Which of 14 crystals of two elements has an elastic constant C44 of 165 GPa, within 5 GPa? We calculate the elastic constant C44 with PBE in VASP, one candidate at a time. The table below collects the mean nearest-neighbour distance of the candidates, taken from earlier calculations.

```
candidate,structure,mean nearest-neighbour distance (Å)
AlPt3,Cu3Au type,2.770
MnCo,CsCl type,2.471
NiAs2,Pa-3,2.406
InAg3,Cu3Au type,2.995
Ta2Ag,CdI2 type,2.643
VO2,rutile,1.926
LiGa2,fluorite,2.593
CeO2,fluorite,2.366
Si3Ge5,P-43m,2.434
Al3Co,Cu3Au type,2.683
NbCd3,Cu3Au type,3.049
KCl,rock salt,3.191
SiO2,I4_1/amd,1.773
AuHg,NiAs type,2.840
```

Earlier results for crystals of two elements show that those with a larger mean nearest-neighbour distance mostly have a lower elastic constant C44. We use this to guide the choice of the next candidate. We begin with AlPt3. Its elastic constant C44 comes out as 113 GPa. The value falls short of the target, so we go to a smaller mean nearest-neighbour distance. For CeO2 (mean nearest-neighbour distance 2.366 Å), the result is 49 GPa. Against the rule of thumb, CeO2 took us further from the target. The mean nearest-neighbour distance is clearly not the only factor, so the search continues. Since the result is below the target, we look for a smaller mean nearest-neighbour distance. SiO2, at 1.773 Å, gives 163 GPa. SiO2 gives 163 GPa, close enough to 165 GPa, and the search is complete.